The target is a density of 6.782 g/cm³ for BaBiBrO2 (I4mm), with a tolerance of 0.007 g/cm³. We vary the strain along [110] under uniaxial stress and compute each setting with PBEsol in VASP. We restrict the calculations to the settings -2, -1, 0, +1 and +2 %, since the setup admits no others.

We start at 0 % and obtain 6.838 g/cm³. So far the value is too high. We know that stretching a crystal usually lowers its density. The next run therefore uses +2 % and returns 6.766 g/cm³. With the target bracketed by 0 % and +2 %, we test +1 % in between and find 6.802 g/cm³. The search ends without a match. Settings +1 % and +2 % sit next to each other and their results enclose 6.782 g/cm³, yet both miss the tolerance. The nearer one is +2 % at 6.766 g/cm³. Interpolating linearly between them gives roughly +1.6 %.

All runs from this protocol appear below, in the order we carry them out.

```
strain (%)  density (g/cm³)
0                     6.838
2                     6.766
1                     6.802
```